This experiment searches 12 crystals that contain cadmium for a mean nearest-neighbour distance of 1.521 Å, allowing 0.030 Å either way. Each candidate is calculated separately with SevenNet-l3i5, using SevenNet.

For every candidate, the mean atomic mass is known in advance:

| candidate | structure | mean atomic mass (u) |
|---|---|---|
| NaCd2 | cubic Laves | 82.6 |
| Cd4PbS5 | C2/m | 81.7 |
| Cd4CF4 | I4/mmm | 59.7 |
| Zn5Cd3S8 | P3m1 | 57.5 |
| ZnCdHg4Te3Se3 | Cm | 133.3 |
| CdCO3 | R-3c | 34.5 |
| MgZn7Cd2Te10 | Pm | 99.1 |
| MgCd2O3 | Cm | 49.5 |
| Be3CdTe4 | P-43m | 81.2 |
| ZnCdHg2S4 | Amm2 | 88.4 |
| Al2GaCd3Bi3Te3 | Cm | 122.6 |
| In2CdGeO6 | P-6m2 | 51.1 |

For crystals that contain cadmium, earlier results suggest that the mean atomic mass and the mean nearest-neighbour distance mostly rise together. Candidates with a higher mean atomic mass are therefore expected to have a larger mean nearest-neighbour distance.

The first candidate is MgZn7Cd2Te10, with a mean nearest-neighbour distance of 2.705 Å.

The value is too high, so the search turns to a lower mean atomic mass: CdCO3, at 34.5 u, gives 1.507 Å.

That is within the tolerance, so this is the crystal the search was meant to find.